# Finding the pressure that gives BaLiLaTeO6 (F-43m) the wanted mean nearest-neighbour distance

Goal: the pressure that brings the mean nearest-neighbour distance of BaLiLaTeO6 (F-43m) to 2.1496 Å, within 0.0040 Å. Each run is a calculation with PET-OMAD-S in UPET. Runs are possible only at the following settings: 0, 4, 8 and 16 GPa.

I start at 0 GPa, which gives 2.1580 Å. The value so far is too high. Since pressure usually brings the atoms closer together, the next run moves to 8 GPa, which gives 2.1253 Å.

Between 0 GPa and 8 GPa the value passes the target, so 4 GPa is next. It gives 2.1383 Å. The available settings do not allow a result within the tolerance of the target. The two neighbours 0 GPa and 4 GPa bracket the target of 2.1496 Å, but both miss it. The better of them is 0 GPa, with 2.1580 Å. Drawing a straight line between their results, the target is reached at about 1.7 GPa.

For reference, here are all of these runs in the order they were carried out.

```
pressure (GPa)  mean nearest-neighbour distance (Å)
0                                            2.1580
8                                            2.1253
4                                            2.1383
```